The elastic constant C12 of crystals of the CsCl type and a search for a chosen value

In this part I wanted to find out which of 15 crystals of the CsCl type has an elastic constant C12 of 80 GPa, within 4 GPa. I calculated the elastic constant C12 for one candidate at a time with r2SCAN in GPAW.

I started from earlier calculations of the mean nearest-neighbour distance, which I collected for all candidates in this table:

| candidate | mean nearest-neighbour distance (Å) |
|---|---|
| TiZn | 2.7049 |
| GaNi | 2.4941 |
| YCd | 3.2320 |
| ZnAu | 2.7357 |
| ScAg | 2.9592 |
| ZrZn | 2.8771 |
| MgAg | 2.8645 |
| ZnRh | 2.5977 |
| AlNi | 2.4822 |
| LiAu | 2.6903 |
| InPd | 2.8305 |
| HfZn | 2.8432 |
| ScCu | 2.8069 |
| NaHg | 3.1939 |
| GaAg | 2.8239 |

For crystals of the CsCl type, earlier results suggest that the elastic constant C12 is mostly lower when the mean nearest-neighbour distance is larger. I used this rule to pick candidates.

I began the search with MgAg and obtained 63 GPa. This was too low, so I chose a crystal with a smaller mean nearest-neighbour distance next: GaAg, whose mean nearest-neighbour distance is 2.8239 Å. It gave 82 GPa. So this is the crystal I was searching for, and I stopped at this point.